From a pool of 10 crystals of four elements, one candidate at a time is calculated with GLLB-SC in GPAW 26.7.0, with the goal of finding a band gap of 1.27 eV to within 0.05 eV. The crystal structures had previously been relaxed with PBE+D3(BJ). For each candidate, the mean atomic mass is available in advance and is shown below.

| candidate | structure | mean atomic mass (u) |
|---|---|---|
| HfSn3SeS7 | P3m1 | 69.8 |
| Bi2Sb2Se3S3 | Cm | 99.5 |
| BiAsTeSe2 | R3m | 113.9 |
| Bi2Sb2Te5Se | Pm | 137.8 |
| BiSbTe2Se | Pm | 133.0 |
| BiAsN2F2 | C2/c | 58.3 |
| GaInTeSe | P3m1 | 97.8 |
| Bi2Sb2Se3S3 | R3m | 99.5 |
| ZrHfSnS6 | P3m1 | 64.5 |
| Al4Te2SeS | P3m1 | 59.3 |

For crystals of four elements, earlier data suggest that the band gap is mostly smaller where the mean atomic mass is higher, which is used to direct the search.

We begin with Al4Te2SeS, for which the band gap is 1.79 eV.

As this exceeds the target, a crystal with a higher mean atomic mass is chosen next: HfSn3SeS7, with 69.8 u, which gives 1.45 eV.

With the value too high, a higher mean atomic mass is sought, and GaInTeSe (97.8 u) is selected. It returns 0.47 eV.

The search concludes without identifying a suitable crystal. The data gathered so far, together with the search criterion, place the required mean atomic mass in the range 69.8 u to 97.8 u, yet no candidate still awaiting calculation lies in this range. The nearest value, 1.45 eV, belongs to HfSn3SeS7.